This part concerns BaTe (rock salt). Using MACE-MPA-0 calculations in MACE 0.3.16, I search for the strain along [110] under uniaxial stress at which its transverse strain is 0.42 %, give or take 0.04 %. Runs are possible only at -1.5, -0.75, +0.75 and +1.5 %, so the answer has to come from these settings.

My first calculation was at +0.75 %. The result is −0.21 %. The value so far was too low. Since a crystal that is stretched in one direction usually shrinks across it, I moved to −0.75 %, on the side this points to, and obtained 0.21 %. From a straight line through the two most recent points, the target should be near −1.50 %. Running at −1.5 %, the closest available setting, gives 0.43 %. This result lies within the tolerance, and I ended the search at this point.